Among 10 crystals that contain ruthenium, one is sought whose density of states near the Fermi level is 0.66 states/eV per atom, within 0.03 states/eV per atom. Each candidate is calculated in turn, using WC in Quantum ESPRESSO. The crystal structures had been relaxed with PBEsol before these calculations. For each candidate, the known mean atomic mass is listed below.

| candidate | structure | mean atomic mass (u) |
|---|---|---|
| La2AlRuO6 | I4/m | 50 |
| CoRuSi2 | P4/mmm | 54 |
| CoCuPtRu | P4mm | 105 |
| Fe2RuBiO6 | R3 | 52 |
| SrCaRu2O6 | I-42m | 43 |
| Al4RuMo | Cmmm | 51 |
| PtRu2 | P6_3/mmc | 132 |
| CoRu3Si2Ge2 | Pm | 70 |
| CoNiPtRu | P4mm | 103 |
| AlRuBi2O6 | R-3 | 64 |

The choice is guided by earlier results. For crystals that contain ruthenium, those with a higher mean atomic mass mostly show a higher density of states near the Fermi level.

The first calculation is for La2AlRuO6. Its density of states near the Fermi level is 0.43 states/eV per atom.

The result is too low. The next candidate is CoRu3Si2Ge2, with a higher mean atomic mass of 70 u. It gives 0.67 states/eV per atom.

That matches the target. No further crystal needs to be checked.